# The biaxial strain in the (0001) plane needed for a chosen volume per atom in CoCuPd (P-3m1)

The question is at which biaxial strain in the (0001) plane the volume per atom of CoCuPd (P-3m1) reaches 13.069 Å³, within 0.020 Å³. We answer it with EAM calculations in LAMMPS 22 Jul 2025. The available runs are at -1.5, -0.75, 0, +0.75 and +1.5 % only.

The first run, at 0 %, gives 12.842 Å³. So far the result is too low. The physics helps here: stretching a crystal usually gives it more volume. Following that, we run +1.5 % and obtain 13.062 Å³. This is close enough to 13.069 Å³, within the tolerance. The search ends after two runs.